We seek the share of O replaced by S at which SnPbO2 (single layer) has an ionisation energy of 5.107 eV, to within 0.020 eV. The ionisation energy is calculated with HSE06@PBE using GPAW 26.7.0. All structures had been relaxed with PBE before these calculations were made. Consider only 0, 25, 75 and 100 %, since runs at any other setting are not possible here.

Start with 100 %. The result is 4.788 eV. At the outermost setting the value is too low. The remaining candidates all lie on one side, and the next is 25 %. This run gives 5.114 eV. Result: 25 %, with 5.114 eV, which is within tolerance of the target 5.107 eV. An interpolation between the calculated points places an exact 5.107 eV at roughly 26.6 %.